At which pressure does MgHgS2 (P-4m2) reach a maximum zone-centre phonon frequency without LO shift of 391.97 cm⁻¹, within 2.00 cm⁻¹? We determine this by PBEsol calculations with VASP. In this protocol, the allowed settings are fixed to 0, 1, 2 and 4 GPa. Intermediate settings cannot be run.

We begin with 0 GPa, which yields 347.01 cm⁻¹. We started at the edge of the range of settings, and the value obtained there falls short of the target. This leaves only one side open. The second step therefore takes 1 GPa, and the calculation returns 358.59 cm⁻¹. A straight line through the last two runs reaches the target at about 3.9 GPa. The nearest available setting is 4 GPa, which gives 391.34 cm⁻¹. That is close enough to the target, and no further run is needed.